At which share of Zr replaced by Hf does the volume per atom of BaZrO3 (cubic perovskite) come to 14.758 Å³, within 0.020 Å³? Calculations with MACE-MPA-0+D3(BJ) in MACE are used to answer this. The available settings are limited to 0, 25, 50 and 75 %.

A first run at 0 % yields 15.171 Å³.

The first run used the setting at one end of the range. Its value was too high. Only settings on one side are left, so 25 % is next. It gives 15.036 Å³.

Fitting a straight line to the last two results puts the target near 76 %. The run is made at 75 %, the nearest available setting, giving 14.769 Å³.

The result lies close enough to the target of 14.758 Å³, so no further run is needed.

The following table gives every run described above, in chronological order.

```
share replaced (%)  volume per atom (Å³)
0                                 15.171
25                                15.036
75                                14.769
```